At which biaxial strain in the (010) plane does the density of Lu2TaNbO8 (P2) reach 8.605 g/cm³, within 0.010 g/cm³? This was determined by PBE calculations in the unnamed code. Results can be obtained at -2.4, -1.2, 0, +1.2 and +2.4 %, but not at intermediate or further settings.

At 0 %, the initial calculation yields 8.504 g/cm³. The result up to this point is too low. Given that stretching a crystal usually lowers its density, the setting -1.2 % is taken next, and it gives 8.556 g/cm³. A linear estimate from the last two results places the target near -2.3 %, so the next run is made at -2.4 %, yielding 8.600 g/cm³. As this lies within the tolerance around the target value, 8.605 g/cm³, the search stops here after three runs.